Among 12 crystals of three elements, we look for one with a longitudinal speed of sound of 5.12 km/s ± 0.10 km/s. Candidates are calculated one by one with SevenNet-l3i5 in SevenNet. Earlier calculations give the mean nearest-neighbour distance of each candidate:

| candidate | structure | mean nearest-neighbour distance (Å) |
|---|---|---|
| Ti3MoN2 | Imm2 | 2.0588 |
| Cd2SeS | P3m1 | 2.6037 |
| BaGeO3 | cubic perovskite | 2.1591 |
| GeSnS2 | P4/mmm | 2.8315 |
| MgZnSe2 | Cmmm | 2.5116 |
| Ge2SeS | R-3m | 2.7643 |
| Fe2Sn3Pb | Fmm2 | 2.7851 |
| NbSiC2 | P3m1 | 1.9510 |
| YNbO4 | P2_1/c | 2.0387 |
| Al3SbAs2 | C222 | 2.5444 |
| VRuSi | half-Heusler | 2.4625 |
| In4CO4 | Cmc2_1 | 2.1099 |

The choice uses a trend from earlier results for crystals of three elements: where the mean nearest-neighbour distance is larger, the longitudinal speed of sound is mostly lower.

The first candidate is GeSnS2. Its longitudinal speed of sound comes out as 4.55 km/s. To raise the result, the next crystal has a smaller mean nearest-neighbour distance: Ge2SeS, 2.7643 Å, giving 4.43 km/s. Ge2SeS does not follow the guide, as its result moved away from the target. So more than mean nearest-neighbour distance matters, and the search continues. Since the value is too low, the next candidate has a smaller mean nearest-neighbour distance: Cd2SeS, with 2.6037 Å. Result: 3.74 km/s. Against the rule of thumb, the result for Cd2SeS lies further from the target. Mean nearest-neighbour distance alone does not decide the outcome, and the search goes on. Since the value is too low, the next candidate has a smaller mean nearest-neighbour distance: VRuSi, with 2.4625 Å. Result: 6.41 km/s. Linear estimate from the last two results: mean nearest-neighbour distance about 2.5307 Å. The nearest remaining candidate, Al3SbAs2 at 2.5444 Å, gives 5.05 km/s. This crystal meets the target 5.12 km/s, and the search ends.